The question addressed is at which pressure the band gap of CsPbBr3 (cubic perovskite) reaches 1.69 eV, within 0.02 eV. This is answered by PBEsol calculations in ABINIT. Prior to these calculations, all structures were relaxed with PBE. Calculations can be carried out only at the following settings: 0, 0.5, 1 and 2 GPa.

A first run was made at 1 GPa, giving 1.52 eV.

As the value is too low and the direction could not yet be judged, a second run was carried out at 0.5 GPa. A value of 1.60 eV was obtained.

A straight line through the last two runs reaches the target at about −0.06 GPa. The nearest available setting, 0 GPa, was run next and gave 1.69 eV.

As the target is reached within the tolerance, the search is stopped. Three runs were made in all.